Which of 11 crystals of space group P-6m2 has a density of 12.75 g/cm³, within 0.30 g/cm³? The density was calculated with PBEsol in VASP, one candidate at a time. We already know the mean atomic mass for all candidates, as shown below.

| candidate | mean atomic mass (u) |
|---|---|
| ZrRuN2 | 55 |
| Co3Ge2 | 64 |
| Ge3Sn | 84 |
| LiVNCl | 27 |
| KLaF4 | 42 |
| ZrCo6Si2Sn4 | 75 |
| NaCa6LiN2 | 30 |
| AgAu2Sn | 155 |
| ZnCoO2 | 39 |
| Ag3Au | 130 |
| In2SbAs | 107 |

Earlier results for crystals of space group P-6m2 show that those with a higher mean atomic mass mostly have a higher density. This guides the choice of the next candidate.

A first calculation for ZnCoO2 yields a density of 5.84 g/cm³. Too low, so we looked for a higher mean atomic mass. The choice is Ag3Au, whose mean atomic mass is 130 u, and the result is 12.93 g/cm³. That matches the target of 12.75 g/cm³, and the search ends with this crystal.